We search 12 crystals that contain sulfur for a mean nearest-neighbour distance of 2.26 Å, within 0.01 Å. The calculations use PBEsol in the unnamed plane-wave code. One candidate is done at a time. For each candidate the mean atomic mass is available in advance:

| candidate | structure | mean atomic mass (u) |
|---|---|---|
| Mg4Te3S | Cm | 64 |
| BaCdSO | Cmcm | 74 |
| Zn2Cd4TeS5 | C2 | 72 |
| CaHfS3 | Pnma | 63 |
| Hg4TeS3 | P-43m | 128 |
| Ga2TeSeS | Cc | 76 |
| NaBiS2 | Cccm | 74 |
| Mg2Cd2SeS3 | Cm | 56 |
| ZnCu2GeS4 | I-42m | 49 |
| Y4Cu4SeS3O4 | I4mm | 53 |
| AlCuSeS | I2_12_12_1 | 50 |
| Al2Ag2Se3S | C2 | 67 |

Earlier data on crystals that contain sulfur help here. Those with a higher mean atomic mass tend to have a larger mean nearest-neighbour distance. So the mean atomic mass points to the next candidate.

Start with BaCdSO. Result: 2.42 Å. The result is above the target. So the next pick is Y4Cu4SeS3O4, with a lower mean atomic mass of 53 u. It gives 2.29 Å. The last result is too high. So a crystal with a lower mean atomic mass is next: ZnCu2GeS4, with 49 u. It gives 2.27 Å. The result is within the tolerance. The search ends with this crystal.